## A search over crystals that contain sulfur for a chosen density

We search 10 crystals that contain sulfur for a density of 8.3 g/cm³, allowing a deviation of 0.2 g/cm³. The calculations, one candidate at a time, use PET-MAD-S 1.6+D3(BJ) in UPET. For each candidate we already know the mean atomic mass, as listed below.

| candidate | structure | mean atomic mass (u) |
|---|---|---|
| MgS | P6_3mc | 28.18 |
| In6TeSe2S3 | Cm | 89.22 |
| WSeS | C2/m | 98.29 |
| WSeS | Pm | 98.29 |
| ZnHgS2 | P3m1 | 82.52 |
| Cd4Pb2TeS5 | P3m1 | 96.00 |
| AgGaS2 | I-42d | 60.43 |
| ZrSnSeS3 | P3m1 | 64.18 |
| ZrHf2Se2S4 | P3m1 | 81.60 |
| Al2CdS4 | I-4 | 42.09 |

Since earlier results for crystals that contain sulfur show that those with a higher mean atomic mass mostly have a higher density, we let the mean atomic mass guide our choice. The calculation for ZrHf2Se2S4, our first candidate, yields 5.8 g/cm³. Since we are below the target, the next candidate should have a higher mean atomic mass. We choose WSeS (Pm), whose mean atomic mass is 98.29 u, and get 8.4 g/cm³. This matches the target of 8.3 g/cm³, so the search stops after two runs.